The question was which of 8 crystals of the CdI2 type would give a lattice parameter c of 6.08 Å, with a tolerance of 0.01 Å. Candidates were calculated one after the other with HSE06+D3 in VASP. The known mean atomic mass of each candidate is given below.

\begin{tabular}{lr}
\hline
candidate & mean atomic mass (u) \\
\hline
SiSe2 & 62.01 \\
SiS2 & 30.74 \\
TiS2 & 37.33 \\
ZrS2 & 51.78 \\
HfS2 & 80.87 \\
HfSe2 & 112.14 \\
HgCl2 & 90.50 \\
SnS2 & 60.94 \\
\hline
\end{tabular}

We used a trend seen in earlier results for crystals of the CdI2 type: a higher mean atomic mass mostly went with a larger lattice parameter c.

The first candidate was ZrS2, whose lattice parameter c came out at 6.00 Å. Since the value was too low, the next candidate had a higher mean atomic mass. This was SiSe2, with a mean atomic mass of 62.01 u, and it gave 6.25 Å. From the last two results, a linear estimate pointed to a mean atomic mass of about 55.05 u. Among the remaining candidates, SnS2 was closest, with 60.94 u, and its result was 6.08 Å. The calculation for SnS2 gave 6.08 Å, which met the target of 6.08 Å. In total, three runs were needed.